Target band gap in crystals of three elements

Using PW91 in Elk 10.4.9, the band gap is calculated for candidates from 14 crystals of three elements in turn until one lies within 0.10 eV of 0.83 eV. Before the present calculations, each structure was relaxed with PBE.

The following table gives the known mean atomic mass of each candidate.

| candidate | structure | mean atomic mass (u) |
|---|---|---|
| LiMgP | P4/nmm | 20.74 |
| Be4SeS3 | P-43m | 26.40 |
| Cd3Se2S | I-4m2 | 87.87 |
| AlSbP2 | R3m | 52.67 |
| BaTiO3 | P4mm | 46.64 |
| ZrCo6Ge6 | P6/mmm | 67.74 |
| In2SbAs | P3m1 | 106.58 |
| GaInP2 | P-4m2 | 61.62 |
| AlInP2 | P3m1 | 50.94 |
| Ga2SbAs | P-4m2 | 84.03 |
| Be4Se3S | P-43m | 38.13 |
| Ti2CuAg | P4mm | 66.79 |
| Ga2BiAs | P-4m2 | 105.84 |
| PbTiO3 | cubic perovskite | 60.61 |

The candidates are crystals of three elements. For such crystals of three elements, earlier results link a higher mean atomic mass with a smaller band gap in most cases. The choice relies on this link.

The first candidate is BaTiO3, with a band gap of 1.81 eV. The value exceeds the target, so the search moves to a higher mean atomic mass. ZrCo6Ge6, at 67.74 u, gives 0.00 eV. On a linear estimate, the target corresponds to a mean atomic mass of about 58.06 u. Among the candidates not yet tried, PbTiO3 is closest with 60.61 u. Its result is 1.65 eV. Joining the two most recent results by a straight line indicates a mean atomic mass of about 64.15 u. Among those left, GaInP2 (61.62 u) lies nearest and gives 0.71 eV. No remaining candidate has a mean atomic mass between 60.61 u and 61.62 u, which is where the results and the search rule place the wanted crystal. The search therefore ends without a match after four runs. Of the crystals computed, GaInP2 came closest, with 0.71 eV.